We have 10 crystals that contain aluminium and want the one whose volume per atom is 13.23 Å³, give or take 0.50 Å³. Each candidate is calculated separately with PBEsol in Quantum ESPRESSO.

The mean atomic mass is already known for every candidate, as listed below.

\begin{tabular}{lrr}
\hline
candidate & structure & mean atomic mass (u) \\
\hline
YAlGa2As4 & Pm & 69.4 \\
TaAlC2 & P4/mmm & 58.0 \\
AlCu & C2/m & 45.3 \\
Ti2AlGaO6 & R3 & 28.8 \\
Al5CuO8 & Pmna & 23.3 \\
AlGaInP3 & P3m1 & 50.7 \\
Zn6AlGa2BN8 & P1 & 37.9 \\
Al2CuAg2 & R3m & 66.7 \\
AlAsO4 & P3\_121 & 27.7 \\
Al2Ga2AsP3 & P3m1 & 45.2 \\
\hline
\end{tabular}

A rule of thumb from earlier work on crystals that contain aluminium: where the mean atomic mass is higher, the volume per atom is mostly larger. This guides the choice here.

For Ti2AlGaO6, the first one tried, the volume per atom is 9.79 Å³.

That is too low, so the next candidate should have a higher mean atomic mass: Zn6AlGa2BN8, with 37.9 u. It gives 13.21 Å³.

So this crystal is the one, found after two runs.